Among 11 crystals that contain zinc, we search for one with an effective hole mass of 3.3 mₑ, within 0.1 mₑ. Candidates are calculated one at a time with PBEsol in CP2K. The minimum direct gap of each candidate is known from earlier calculations:

```
candidate          minimum direct gap (eV)
ZnAg2SiSe2S2 (C2)                    0.697
Zn3TeO6 (R3)                         1.125
MgZnSe2 (P-4m2)                      1.522
Zn2Pb6Se5S3 (Pm)                     0.397
Zn3Cd2Se2S3 (R3m)                    1.046
HfZn2SnO6 (R3)                       2.399
Zn4CdSe2S3 (R3m)                     1.076
Zn4Te3S (Cm)                         0.526
Zn2CdHgS4 (P3m1)                     0.589
ZnCd2SeS2 (Imm2)                     0.945
ZnAlInO4 (R3m)                       1.724
```

For crystals that contain zinc, earlier results show minimum direct gaps and effective hole masses rising together in most cases, and the choice of candidates follows this.

The effective hole mass of Zn3Cd2Se2S3, the first candidate, comes out as 0.3 mₑ.

The value is below the target. A candidate with a larger minimum direct gap, HfZn2SnO6 at 2.399 eV, gives 3.3 mₑ.

This crystal satisfies the target within tolerance and is the one sought.